# Screening crystals of space group P4/mmm for a target elastic constant C12

This section reports on a search among 11 crystals of space group P4/mmm for one with an elastic constant C12 of 60 GPa, with a tolerance of 2 GPa. Each candidate is calculated in turn with PBE in Quantum ESPRESSO.

The volume per atom of each candidate is known from earlier calculations and is listed below.

```
candidate  volume per atom (Å³)
CsPbIF2                    33.6
AgPt                       16.5
NaLaSbI                    35.1
YAlN2                      12.2
NaLaBiI                    36.3
NaLaAsI                    31.7
AgAu                       17.8
HfTiCN                     11.1
VAl                        14.3
NaCuCl2                    19.5
NaLaPI                     30.4
```

Among crystals of space group P4/mmm, earlier results indicate that a larger volume per atom mostly goes with a lower elastic constant C12. The selection of candidates is guided accordingly. The first candidate is CsPbIF2, whose elastic constant C12 comes out as 28 GPa. Because the result is too low, a candidate with a smaller volume per atom followed, namely NaLaPI with 30.4 Å³. The calculated value is 43 GPa. The last result is too low, so a crystal with a smaller volume per atom was taken next: NaCuCl2, with a volume per atom of 19.5 Å³. It gave 31 GPa. Contrary to the guiding tendency, NaCuCl2 led away from the target, which suggests that factors other than volume per atom play a part. Further candidates are examined below. Since the value falls short of the target, the next candidate was chosen with a smaller volume per atom. This is YAlN2, at 12.2 Å³, and the result was 61 GPa. YAlN2 meets the target with 61 GPa, after four runs.